Which crystal, of 14 films with (010) faces that contain tin, reaches a work function of 4.242 eV, within 0.040 eV? Candidates are calculated singly with PBEsol in VASP. From earlier calculations, the mean nearest-neighbour distance is known for every candidate:

| candidate | crystal structure | film | mean nearest-neighbour distance (Å) |
|---|---|---|---|
| CuAuSn8(010) | C222 | 5.8 Å | 2.7209 |
| AuPdSn4Sb4(010) | – | 12 Å, Sb at the surface | 2.7756 |
| AuPdSn8(010) | C222 | 11.6 Å | 2.7705 |
| Na6ZnSn2(010) | C2/m | 8.1 Å | 2.9101 |
| In3AuSn(010) | Cm | 5.2 Å | 2.9480 |
| Al2CdSnSb4(010) | Cm | 6.7 Å | 2.6982 |
| Ag2Pd3Sn(010) | C2/m | 4.2 Å | 2.7206 |
| InPtSn(010) | Pmmn | 4.5 Å | 2.7000 |
| GeSn2N4(010) | P2_1/m | 5.0 Å | 1.9005 |
| Nb2SnS(010) | Imm2 | 5.3 Å | 2.5669 |
| AuPdSn4Bi4(010) | – | 12 Å, Bi at the surface | 2.8313 |
| InPdSn(010) | – | 7 Å, Sn at the surface | 2.8193 |
| Sn2Sb2Te4Se(010) | Cm | 9.1 Å | 2.8615 |
| Si3Sn2C(010) | Imm2 | 5.9 Å | 2.2039 |

In earlier results for films with (010) faces that contain tin, mean nearest-neighbour distance and work function mostly move in opposite directions. A candidate with a larger mean nearest-neighbour distance is therefore expected to have a smaller work function.

1. For Na6ZnSn2(010), the first candidate, the work function comes out as 3.182 eV.
2. Below the target. Nb2SnS(010) has a smaller mean nearest-neighbour distance, 2.5669 Å, and gives 4.276 eV.

This crystal meets the target of 4.242 eV, and the search ends after two runs.